There are 12 crystals that contain lanthanum to choose from. We want one with a formation energy of −3.067 eV/atom, give or take 0.100 eV/atom. We calculate one candidate at a time with r2SCAN in the unnamed plane-wave code. The following table gives the volume per atom of every candidate, taken from earlier calculations.

| candidate | structure | volume per atom (Å³) |
|---|---|---|
| LaGa2BiO6 | P-3m1 | 13.822 |
| La2MgTlAg4 | P4/mmm | 23.772 |
| La2TlCdAg4 | P4/mmm | 23.568 |
| LaAg2BiSe2O2 | P4mm | 19.609 |
| Li2La2Si3O10 | I4/mmm | 10.354 |
| LaSc2S4Br | P4/mmm | 29.510 |
| LaNi2Si2 | I4/mmm | 16.271 |
| LaNi2Ge2 | I4/mmm | 17.328 |
| LaTaSi2O8 | I-4m2 | 11.802 |
| LaTaO4 | C2/c | 13.819 |
| CaLaRu2O6 | Fm-3m | 12.111 |
| LiLa2MgAg4 | P4/mmm | 23.606 |

For crystals that contain lanthanum, earlier results show that the volume per atom and the formation energy mostly rise together. So a larger volume per atom points to a higher formation energy. I chose candidates with this in mind. The search begins with LaAg2BiSe2O2. Its formation energy is −1.457 eV/atom. The value is too high, so the next crystal needs a smaller volume per atom. We try LaTaSi2O8 (11.802 Å³) and get −3.079 eV/atom. That matches the target of −3.067 eV/atom within the tolerance. The search ends with this crystal.